To find the biaxial strain in the (001) plane that brings the minimum direct gap of ZrHf2TiO8 (P2) to 3.16 eV (within 0.03 eV), I ran a series of PBEsol calculations in CP2K. The only settings I can do runs at are -2, -1, 0, +1 and +2 %.

First I tried 0 %. That gives 3.02 eV.

The value is below the target, and with a single point I can't tell the direction, so I tried -1 % next, which gives 3.15 eV. This is close enough to 3.16 eV, so no further runs were needed.